## Crystals of space group P-3m1 that contain sulfur with a given band gap

Among 8 crystals of space group P-3m1 that contain sulfur, one with a band gap of 0.30 eV within 0.05 eV is sought. WC calculations in FLEUR treat one candidate at a time. Before these calculations, all structures had been relaxed with r2SCAN. The candidates and their mean atomic masses, known in advance:

| candidate | mean atomic mass (u) |
|---|---|
| Zr2SN2 | 48.5 |
| Sn2PbS3 | 90.1 |
| Sr2CaS3 | 51.9 |
| MgCdS2 | 50.2 |
| In3Te2S | 105.3 |
| Bi2SbS3 | 106.0 |
| Zr2As2S | 72.9 |
| Pb3Se2S | 135.3 |

Earlier results for crystals of space group P-3m1 that contain sulfur show that those with a higher mean atomic mass mostly have a smaller band gap. This trend guides the choice of candidates, and it applies only to crystals of space group P-3m1 that contain sulfur. A first calculation for Zr2SN2 yields 0.54 eV. Above target, so a higher mean atomic mass is needed. Sr2CaS3, at 51.9 u, gives 2.32 eV. Sr2CaS3 goes against the expected trend and lands further from the target. The mean atomic mass alone does not decide, and the search goes on. The next candidate, Pb3Se2S, has a higher mean atomic mass of 135.3 u and gives 0.29 eV. The search stops here, since this crystal meets the target. Total: three runs.